Using PBEsol in VASP, we will search for the strain along [0001] under uniaxial stress at which the volume per atom of NiO (R-3m) comes to 8.68 Å³, allowing a deviation of 0.01 Å³. For this question, the allowed settings are -2.4, -1.2, 0, +1.2 and +2.4 %. A run at any other setting is not possible.

As a first run, we take 0 %. This gives 8.74 Å³. So far the value is too high. Since stretching a crystal usually gives it more volume, the next setting should lie on the side this points to, so we try -2.4 %. It gives 8.69 Å³. That is within the tolerance of the target, so the search is finished.